Dependence of the density of Sr2TiRuO6 (P4/mmm) on biaxial strain in the (001) plane

This section finds the biaxial strain in the (001) plane giving Sr2TiRuO6 (P4/mmm) a density of 5.76 g/cm³, within 0.02 g/cm³, using PET-OMat-S calculations in UPET. Runs exist for -3, -1.5, 0, +1.5 and +3 % only. Other settings are not covered.

Starting value: 5.67 g/cm³ at 0 %. The current value is too low. Since stretching a crystal usually lowers its density, the next setting is -3 %, which gives 5.87 g/cm³. The last two runs, joined by a straight line, give an estimate of -1.3 %. At -1.5 %, the nearest setting available, the result is 5.76 g/cm³. The result matches 5.76 g/cm³ within the tolerance. The search ends after three runs.